The search concerned ZnCd2Te3 (I-4m2): at which biaxial strain in the (001) plane would its mean nearest-neighbour distance be 2.797 Å, within 0.001 Å? It was carried out with PW91 in SIESTA. Only the settings -3, -2, -1 and 0 % were open to calculation.

The value obtained in the first run, at 0 %, was 2.799 Å. The value obtained so far was too high. Since stretching a crystal usually moves its atoms apart, the next run used -1 %, which gave 2.792 Å. The search ended without success. Between the neighbouring settings -1 % and 0 % the result crossed the target of 2.797 Å, but both values lay outside the tolerance. The nearer of the two was 0 %, at 2.799 Å, and a straight line between them gave about -0.3 % for the target.